## Finding the share of F replaced by H that gives NaF (rock salt) a target density

We look for the share of F replaced by H at which NaF (rock salt) has a density of 1.7 g/cm³, within 0.1 g/cm³, and run PBE calculations in SIESTA to find it. A run is possible at 0, 25, 50, 75 and 100 %, and at no setting in between or beyond.

Starting at 100 %, the calculation gives 1.4 g/cm³. A value that is too low at the outermost setting leaves only one direction open. The search therefore tries 50 % next and obtains 2.0 g/cm³. A straight line through the last two runs reaches the target at about 75 %. The nearest available setting is 75 %, which gives 1.7 g/cm³. With this result inside the tolerance, the search is complete.